To find the pressure that brings the minimum direct gap of AlBAs2 (P-4m2) to 1.282 eV (within 0.004 eV), I ran a series of G0W0@PBE calculations with VASP. The crystal structures were relaxed beforehand with PBEsol, not with the method used for these values. You can't pick an arbitrary value here. Runs are possible only at 0, 2, 4 and 6 GPa.

I started at 0 GPa, which gives 1.308 eV.
Too high on the first try, and that try was already at one end of the range. So the remaining candidates all lie on one side, and the next run uses 4 GPa, giving 1.250 eV.
A linear estimate from the last two runs says about 1.8 GPa. So the next run is at 2 GPa, the nearest available, giving 1.279 eV.
That is within the tolerance, so the search stops here.